### Selecting from crystals that contain titanium by target density of states near the Fermi level

The aim is to find, among 14 crystals that contain titanium, one with a density of states near the Fermi level of 1.065 states/eV per atom, to within 0.040 states/eV per atom. The density of states near the Fermi level is calculated with PBEsol in GPAW, one candidate at a time. Earlier calculations give the following mean nearest-neighbour distance for each candidate.

```
candidate          mean nearest-neighbour distance (Å)
TiNbSi2Ge2 (F222)                               2.5749
Ti6Si2Ge (P-62m)                                2.5776
HfTiCu3 (P4mm)                                  2.6025
TiTaSi2 (R-3m)                                  2.5257
Ti2NbRu3 (P4/mmm)                               2.6464
TiAlW2 (Heusler)                                2.7071
ZrTiCu2 (Amm2)                                  2.5704
TiWO5 (Amm2)                                    1.8759
Ti3Ga2Pt3B (Amm2)                               2.4333
TiRuSi4 (R-3m)                                  2.4677
HfTiSiGe (Pmm2)                                 2.6675
LaTi2RuO6 (Cm)                                  2.0044
ScHfTi2Si4 (Pm)                                 2.5129
Ti2ZnPd (P4/mmm)                                2.6955
```

The choice is guided by earlier results for crystals that contain titanium: where the mean nearest-neighbour distance is larger, the density of states near the Fermi level is mostly higher too.

1. First comes HfTiSiGe. Its density of states near the Fermi level is 0.540 states/eV per atom.
2. The last result is too low, so a crystal with a larger mean nearest-neighbour distance comes next: TiAlW2, at 2.7071 Å. It gives 1.490 states/eV per atom.
3. Above target. Next is Ti2ZnPd, whose mean nearest-neighbour distance is smaller, at 2.6955 Å. It returns 1.043 states/eV per atom.

The search ends with this crystal, which meets the target after three runs.